Searching crystals that contain nitrogen for a target band gap

Among 15 crystals that contain nitrogen, the aim is to find one with a band gap of 1.161 eV, within 0.100 eV, by calculating the band gap with HSE06@PBE in GPAW for one candidate after another. The crystal structures had been relaxed with PBEsol before these calculations. Listed below is the mean atomic mass of every candidate, which is known in advance.

| candidate | structure | mean atomic mass (u) |
|---|---|---|
| ZrSi3Ge2N8 | Pm | 30.9 |
| AlIn3N4 | Pm | 53.4 |
| Al3Si6N11 | P4bm | 20.2 |
| GeSn5N8 | Pm | 55.6 |
| Al3In2BN6 | Cm | 33.8 |
| Zr3Hf3N8 | R-3m | 65.8 |
| ZrSi3Ge2N8 | C2 | 30.9 |
| NaLi3Nb4N8 | R-3m | 33.0 |
| Ga2AsN | Cm | 57.1 |
| Al3B3PN5 | Cm | 17.9 |
| MgGaInSnN4 | Pm | 47.9 |
| YAl3Ga2N6 | P3m1 | 32.8 |
| NaLi3H8N4 | C2 | 6.7 |
| Hf2SN2 | P6_3/mmc | 83.4 |
| AlGaAsN | Cm | 46.4 |

The choice is guided by earlier results for crystals that contain nitrogen: in these, a higher mean atomic mass mostly comes with a smaller band gap.

1. The search starts with GeSn5N8, which gives 1.416 eV.
2. With the result above the target, Ga2AsN is chosen for its higher mean atomic mass of 57.1 u. It gives 1.193 eV.

Since this is within the tolerance of the target value, this crystal is the one that was looked for, found after two runs.